The aim is to find the biaxial strain in the (001) plane at which Si (diamond) has a volume per atom of 20.226 Å³ to within 0.050 Å³, using MEAM in LAMMPS 22 Jul 2025. Only -2, -1, 0, +1 and +2 % can be used as settings for the runs.

A first calculation at 0 % yields 19.981 Å³.

Because stretching a crystal usually gives it more volume, a result that is too low calls for a move towards +2 %. That run gives 20.456 Å³.

From the last two runs, a linear estimate gives roughly +1.0 %. The run at +1 %, the closest available, yields 20.217 Å³.

That is within the tolerance of the target, so the search stops here.